**A chosen volume per atom for Ga3AlN4 (P3m1), reached by varying the strain along [0001] under uniaxial stress**

The aim is to find the strain along [0001] under uniaxial stress at which Ga3AlN4 (P3m1) has a volume per atom of 11.388 Å³, to within 0.010 Å³. The runs use PET-OMat-S in UPET. The choice is limited to -1, 0, +1 and +2 %. Settings in between can't be run.

We start at 0 % and get 11.469 Å³.

So far the result is too high. We know that stretching a crystal usually gives it more volume. That points to -1 %, which gives 11.392 Å³.

Good enough. The search is finished.